The strain along [001] under uniaxial stress is adjusted until the mean nearest-neighbour distance of Mn2Sb (P4/nmm) lies within 0.010 Å of 2.659 Å. Each run uses PET-OMat-S as implemented in UPET 0.3.1. Only the settings -1.5, 0, +1.5 and +3 % are accessible in the calculations.

A first calculation is made at -1.5 %. It yields 2.632 Å. The value obtained so far was too low. It is known that stretching a crystal usually moves its atoms apart. The next run therefore used 0 %, on the side this points to. It gave 2.707 Å. The target of 2.659 Å lies between the results for -1.5 % and 0 %. These two settings are neighbours among those available. Neither result lies within the tolerance. The closer of the two is -1.5 %, with 2.632 Å. A straight line between the two results reaches the target at about -1.0 %.